### Strain along [11-20] under uniaxial stress and the mean nearest-neighbour distance of MoSe2 (R3m)

The target was a mean nearest-neighbour distance of 2.5144 Å, within 0.0008 Å, for MoSe2 (R3m), to be reached by choosing the strain along [11-20] under uniaxial stress. The calculations were done with r2SCAN+D3(BJ) in the unnamed code. The settings open to the runs were limited to -3, -2, -1 and 0 %.

The first run, at 0 %, gave 2.5248 Å.
The value so far was too high. Since stretching a crystal usually moves its atoms apart, the next run used -1 %, which gave 2.5194 Å.
The straight line through the two latest points met the target at about -1.9 %. At -2 %, the nearest available setting, the result was 2.5141 Å.
Since this lay within the tolerance, the search was complete.

All runs described above are listed below in the order in which they were carried out.

<table>
<tr><th>strain (%)</th><th>mean nearest-neighbour distance (Å)</th></tr>
<tr><td>0</td><td>2.5248</td></tr>
<tr><td>-1</td><td>2.5194</td></tr>
<tr><td>-2</td><td>2.5141</td></tr>
</table>